### Matching a target shear modulus within crystals of the CsCl type

Target: a shear modulus of 11 GPa, within 2 GPa. Candidates: 10 crystals of the CsCl type. I calculate them one by one with PET-OMAD-S, in UPET 0.3.1.

From previous calculations, the candidates have the following volumes per atom:

| candidate | volume per atom (Å³) |
|---|---|
| YMg | 26.529 |
| VMo | 13.996 |
| InNi | 14.916 |
| TiBe | 12.280 |
| RbBr | 33.796 |
| RbCl | 29.356 |
| VCr | 11.883 |
| BaHg | 34.349 |
| VW | 14.213 |
| YAg | 22.958 |

Earlier results for crystals of the CsCl type show that those with a larger volume per atom mostly have a lower shear modulus. I use this to choose candidates.

VMo comes first. It gives 51 GPa.

That is above the target. Next is RbCl, with a larger volume per atom of 29.356 Å³. Result: 11 GPa.

This is the crystal I was looking for.